Screening crystals of space group I-4 for a given band gap

The task is to find, among 11 crystals of space group I-4, one with a band gap within 0.1 eV of 2.2 eV. Each candidate requires a separate WC calculation in GPAW. Crystal structures were relaxed beforehand with PBEsol.

The mean atomic mass of each candidate is already known and is listed below.

| candidate | mean atomic mass (u) |
|---|---|
| GaInTe5 | 117.5 |
| In5AsP4 | 77.3 |
| LiGeBO4 | 22.1 |
| SiGeS4 | 38.2 |
| GeCS4 | 35.5 |
| Ga5AsP4 | 54.7 |
| AlGaCu2S4 | 44.0 |
| Al5AsP4 | 33.4 |
| LaYScAlO6 | 39.6 |
| MgCdSn2P4 | 62.3 |
| ZrHfGe2O8 | 45.2 |

Among crystals of space group I-4, a higher mean atomic mass has in earlier results mostly gone with a smaller band gap. The choice of candidates follows this rule.

Starting with In5AsP4, the calculated band gap is 0.3 eV. Since the value lies below the target, AlGaCu2S4 is chosen for its lower mean atomic mass of 44.0 u. It yields 1.2 eV. The result falls short of the target. The next candidate has a lower mean atomic mass: LiGeBO4 (22.1 u), giving 4.7 eV. From a straight line through the two latest results, the mean atomic mass sought is about 37.7 u, so SiGeS4, whose mean atomic mass of 38.2 u is nearest among those remaining, is calculated next. It gives 2.2 eV. The tolerance is met, and this crystal is the one looked for. The search took four runs.